Among 14 crystals of space group Amm2, the aim was a Young's modulus of 129.3 GPa to within 10.0 GPa. Each candidate was calculated in turn with SevenNet-0 in SevenNet 0.13.0.

Each candidate's mean nearest-neighbour distance, taken from earlier calculations, is given in the table.

```
candidate   mean nearest-neighbour distance (Å)
KTiSn2O6                                   2.02
CaHf2PbO6                                  2.13
Hf3CoRu2B3                                 2.38
Si15C                                      2.25
ZrHf3Se8                                   2.73
BaHf2PbO6                                  2.20
LiNi3Cu3Sn                                 2.53
TaW3Mo2                                    2.72
TaNbW2Mo2                                  2.70
Co9Cu5                                     2.43
YTaPt2                                     2.76
MnFeB2                                     1.98
HfTaNbN3                                   2.25
TaVN2                                      2.11
```

Among crystals of space group Amm2, earlier results had shown that the Young's modulus was mostly lower where the mean nearest-neighbour distance was larger. We used this to pick candidates.

1. The search began with TaVN2, at 305.8 GPa.
2. Since the result was too high, we chose TaNbW2Mo2, with a larger mean nearest-neighbour distance of 2.70 Å. It gave 89.8 GPa.
3. The linear estimate pointed to a mean nearest-neighbour distance of about 2.59 Å. Among the remaining candidates, LiNi3Cu3Sn was nearest with 2.53 Å, and it gave 102.8 GPa.
4. Following a straight line through the last two points to a mean nearest-neighbour distance of about 2.18 Å, we chose BaHf2PbO6 (2.20 Å). The result was 192.4 GPa.
5. A linear estimate from the last two results gave a mean nearest-neighbour distance of about 2.43 Å. The closest remaining candidate was Co9Cu5 (2.43 Å), which gave 133.3 GPa.

That matched the target of 129.3 GPa, so the search stopped after five runs.